**Search over the biaxial strain in the (100) plane for a specified strain normal to the plane in TaNbN2 (Ama2)**

At what biaxial strain in the (100) plane does the strain normal to the plane of TaNbN2 (Ama2) reach 0.3 %, to within 0.1 %? This is answered with a series of PBE calculations in VASP. Calculations can be carried out only at -1.6, -0.8, +0.8 and +1.6 %, so any answer is restricted to these settings.

A first calculation at +1.6 % returns -0.5 %. At this point the result is too low. It is known that a crystal that is stretched in a plane usually gets thinner across it, so the search moves to -0.8 %, obtaining 0.3 %. This meets the target of 0.3 % within the tolerance, which concludes the search.